Using PET-OMat-S in UPET, we search for the strain along [100] under uniaxial stress at which the volume per atom of Cu2ZnSnS4 (I-42m) equals 20.383 Å³ to within 0.007 Å³. In answering this, we are restricted to the settings at which a run can be made, namely 0, +0.75, +1.5 and +2.25 %.

At +0.75 %, the first calculation gives a value of 20.365 Å³. So far the result is too low. Physics tells us that stretching a crystal usually gives it more volume, and following that hint we move to +2.25 %, where the value comes out at 20.435 Å³. With the target enclosed by the runs at +0.75 % and +2.25 %, we choose +1.5 %, which lies between them, and the calculation gives 20.400 Å³. The neighbouring settings +0.75 % and +1.5 % give results on either side of the target of 20.383 Å³, yet neither falls within the tolerance. The closer of the two is +1.5 %, with 20.400 Å³, and a straight line between the two results would reach the target at about +1.14 %.